Task: among 8 sheets that contain tellurium, find one with an electron affinity of 4.422 eV ± 0.030 eV. Candidates are calculated one by one with WC in SIESTA 5.4.2.

Earlier calculations give the band gap of all candidates. They are collected in the following table.

```
candidate,band gap (eV)
PbBi2Te4,1.074
CdBi2Te4,0.854
BiSbTeSe2,0.877
GeBiSbTe4,0.893
BiSb5Te9,0.762
Ga2TeS,1.780
MnBi2Te4,0.878
InTe,1.655
```

Among sheets that contain tellurium, earlier results indicate that a larger band gap mostly goes with a smaller electron affinity. The choice of candidates was guided by this.

For BiSbTeSe2, taken first, the electron affinity is found to be 4.912 eV. The value exceeds the target. A larger band gap is chosen, that of PbBi2Te4 (1.074 eV), giving 4.422 eV. This result meets the target of 4.422 eV, so the crystal sought has been found, after two runs.